### Setting the band gap of LiH2N (I-4) by variation of pressure

Calculations (GLLB-SC, GPAW) are used to find at which pressure the band gap of LiH2N (I-4) equals 7.09 eV, to within 0.03 eV. Geometries: relaxed earlier with PBEsol. Runs are possible only at the following settings: 0, 2, 4 and 6 GPa.

At 0 GPa, 6.44 eV is obtained.

Since the first run, at the outermost setting, came out too low, the search is confined to the settings on one side of it. The next run, at 2 GPa, gave 6.68 eV.

A straight line through the last two runs reaches the target at about 5.4 GPa. The nearest available setting, 6 GPa, gives 7.10 eV.

The result lies within the tolerance of the target, so the search was ended after three runs.